# Share of P replaced by Sb required for a target maximum zone-centre vibration frequency in InP (zinc blende)

A target maximum zone-centre vibration frequency of 314.34 cm⁻¹, with a tolerance of 5.00 cm⁻¹, is set for InP (zinc blende). The required share of P replaced by Sb is located by calculations with r2SCAN in the unnamed plane-wave code. The available settings are limited to 0, 25, 50, 75 and 100 %.

At 75 %, a value of 274.35 cm⁻¹ is obtained in the first run. The value falls short of the target. Since the direction is not known from a single run, a second run is made at 100 %, giving 172.40 cm⁻¹. The search is reversed after a step in the wrong direction, and 50 % is calculated next, giving 286.32 cm⁻¹. The direction of the last step was correct, though not sufficient. At 25 %, further along, 300.04 cm⁻¹ is obtained. The last step went the right way but not far enough, so 0 %, further on, is run next. It gives 323.76 cm⁻¹. No setting gives a result within the tolerance. The target of 314.34 cm⁻¹ lies between the results for the neighbouring settings 0 % and 25 %, but neither is close enough. The closest is 0 %, with 323.76 cm⁻¹. A straight line between the two results reaches 314.34 cm⁻¹ at about 10 %.